We determine, with PBEsol in the unnamed code, the pressure at which SrLi2SnS4 (I-42m) attains an electronic permittivity of 5.46 to within 0.01. The accessible settings are restricted to 0, 1, 2 and 3 GPa.

Starting at 0 GPa gives 5.37. The first run, at an extreme setting, gave a value too low, so only settings on one side remain. 1 GPa is next and gives 5.46. This is within tolerance, and the search ends.